At which biaxial strain in the plane normal to [001] does Ir (fcc) have an energy above the undeformed crystal of 5.1 meV/atom? A deviation of up to 2.0 meV/atom is accepted. The search uses r2SCAN calculations run in the unnamed code. Calculations can be performed at +0.5, +1, +1.5, +2, +2.5 and +3 % and at no other setting.

The first setting is +0.5 %. It yields 1.5 meV/atom. Status: the value is too low. Known relation: the energy rises as the crystal is deformed further. Next setting: +1 %. Result: 5.9 meV/atom. The target of 5.1 meV/atom is met within the tolerance. The search stops here.